Candidates for a given shear modulus from crystals that contain gallium

We look for a crystal among 15 crystals that contain gallium whose shear modulus is 20.9 GPa, to within 3.0 GPa. Each candidate is calculated in turn, using PET-OMAD-S in UPET 0.3.1.

Earlier calculations provide one formation energy per candidate. The table lists these values.

\begin{tabular}{lrr}
\hline
candidate & structure & formation energy (eV/atom) \\
\hline
AlGa2Bi3 & P-3m1 & 0.1328 \\
Zn5Ga3 & R-3m & 0.0376 \\
AlGaIn4N6 & P3m1 & -0.2820 \\
GaIn2N3 & P3m1 & -0.1454 \\
GaSbAs2 & Pm & 0.0079 \\
Y3Sc2GaN6 & P3m1 & -1.5993 \\
Ga2Se3 & R-3c & -0.3984 \\
Zn3GaN & Pm-3m & 0.3320 \\
Ga2In4Sb5N & P3m1 & 0.0727 \\
Sc3Al3Ga2P8 & Cmm2 & -0.6165 \\
Al2Ga2P3N & Cm & -0.4544 \\
YSc6GaN8 & C2 & -1.7750 \\
GaAg2BSe3S & P1 & -0.2807 \\
AlGaIn2As4 & P3m1 & -0.2572 \\
GaIn5P6 & P31m & -0.2277 \\
\hline
\end{tabular}

Earlier results for crystals that contain gallium show that those with a higher formation energy mostly have a lower shear modulus. This trend guides the choice of candidates.

We start with AlGaIn2As4. The calculation gives 28.9 GPa. The target is lower than this result. A candidate with a higher formation energy is therefore chosen. GaIn2N3, at −0.1454 eV/atom, gives 59.2 GPa. The result for GaIn2N3 runs against the rule. Clearly formation energy is not the only factor. As the value exceeds the target, the next candidate is chosen with a higher formation energy. This is AlGa2Bi3 (0.1328 eV/atom), which yields 4.1 GPa. The target is estimated at a formation energy of about 0.0480 eV/atom by a straight line through the last two points, and Zn5Ga3, with 0.0376 eV/atom, is the closest remaining choice. It gives 19.0 GPa. Zn5Ga3 meets the target with 19.0 GPa. The search took four runs.